**On the pressure required for a specified lattice parameter c in ZrMoS4 (P2/m)**

This section seeks the pressure for which ZrMoS4 (P2/m) attains a lattice parameter c of 5.87 Å, allowing a deviation of 0.01 Å. The lattice parameter c is calculated with optB88-vdW using CP2K. Runs were possible at 0, 2, 4 and 8 GPa only, and the discussion below is confined to these settings.

The search begins at 0 GPa, where the result is 5.96 Å. At 4 GPa, the calculation gives 5.87 Å. This setting was selected because the preceding value was too high and because pressure usually shortens the lattice parameters. This is sufficiently close to the target value of 5.87 Å, and the search ends here.